We look for the pressure that brings the change in volume per atom of CdTe (wurtzite) to -4.04 %, within 0.20 %, using vdW-DF-cx calculations in SIESTA 5.4.2. The accessible settings are limited to 0.5, 1, 1.5 and 2 GPa.

First run: 0.5 GPa, giving -1.05 %. An extreme setting was tried first, and its value is too high. The search therefore moves to the remaining side, starting with 1.5 GPa, which yields -3.24 %. Drawing a straight line through the last two results puts the target near 1.87 GPa. The run at 2 GPa, the nearest setting, gives -4.17 %. This lies within the tolerance of the target, so no further run is needed. Total: three runs.